Goal: among 8 crystals of space group R-3m, a crystal with a bulk modulus of 83 GPa (within 8 GPa). Each candidate was run singly with MACE-MPA-0 in MACE. Values of volume per atom from earlier calculations, one per candidate:

```
candidate  volume per atom (Å³)
Zr3NbC2N2                12.171
Mg2ZnPt3                 16.869
VCdN2                    10.998
Ti2Nb3N5                 10.351
TiAl3Co3W                13.165
InAuS2                   24.803
Rh3Pb2Te2                22.464
AlIn4N5                  12.060
```

For crystals of space group R-3m, earlier results showed volume per atom and bulk modulus moving in opposite directions: where the volume per atom was larger, the bulk modulus was mostly lower. The candidates were chosen accordingly. First candidate: Ti2Nb3N5. Its bulk modulus came out as 293 GPa. Result too high. Moved to a larger volume per atom with InAuS2 (24.803 Å³): 63 GPa. A linear estimate gave a volume per atom of about 23.546 Å³ for the target. Among the remaining crystals, Rh3Pb2Te2 (22.464 Å³) came nearest. It gave 64 GPa. Since the value was too low, the next candidate needed a smaller volume per atom. Mg2ZnPt3, at 16.869 Å³, was run and gave 126 GPa. Stopped the search after four runs. The results and the search rule placed the volume per atom of the wanted crystal between 16.869 Å³ and 22.464 Å³. No remaining candidate had a volume per atom in that range. The closest was Rh3Pb2Te2, with 64 GPa.